Among 13 crystals of four elements, the one sought has a density of 13.608 g/cm³, allowing 0.400 g/cm³. Its density is obtained candidate by candidate with PET-OMat-S in UPET 0.3.1.

Below, the candidates appear with their mean atomic mass, which is known in advance.

```
candidate           mean atomic mass (u)
Zn2Cd3TeS4 (I-4m2)                    72
Pr2MgSnO6 (P4/mmm)                    52
Fe2Ni2CuPt3 (Pmmm)                   110
CsRbSnCl6 (F-43m)                     61
Zr2Hf2CN3 (Cm)                        74
HfTi2NbSi4 (Pmmm)                     60
LaCrFeO4 (R3m)                        44
VW2CN2 (P3m1)                         76
CoNiSiSn (P4mm)                       66
CsGeI2Br (Pmmm)                      108
Sr2FeSO6 (Fm-3m)                      36
Cu5AgPtIr (Pmm2)                     102
MgGeB2C (Pmn2_1)                      26
```

For crystals of four elements, earlier results show that the density is mostly higher where the mean atomic mass is higher. This rule guides which candidate comes next. A first calculation, for MgGeB2C, yields 3.404 g/cm³. The value is below the target. A candidate with a higher mean atomic mass, Cu5AgPtIr at 102 u, gives 12.587 g/cm³. Joining the two latest results by a straight line points to a mean atomic mass of roughly 110 u. Fe2Ni2CuPt3, with 110 u, is nearest among those left and yields 13.764 g/cm³. Here the crystal that was looked for is found, and no further candidates are needed.